### Target energy above the undeformed crystal of LiNbO3 (R3c): search over uniaxial strain along x

Which uniaxial strain along x gives LiNbO3 (R3c) an energy above the undeformed crystal of 1.4 meV/atom, within 0.2 meV/atom? This is determined with PBE in the unnamed plane-wave code. The settings open to calculation are +0.75, +1.5, +2.25 and +3 %, and no others.

The first run, at +2.25 %, gives 2.9 meV/atom. So far the result is too high, and because the energy rises as the crystal is deformed further, the search moves to +0.75 %: 0.3 meV/atom. The target lies between the results at +0.75 % and +2.25 %, so +1.5 % is next. It gives 1.3 meV/atom. The result is within the tolerance, and the search stops.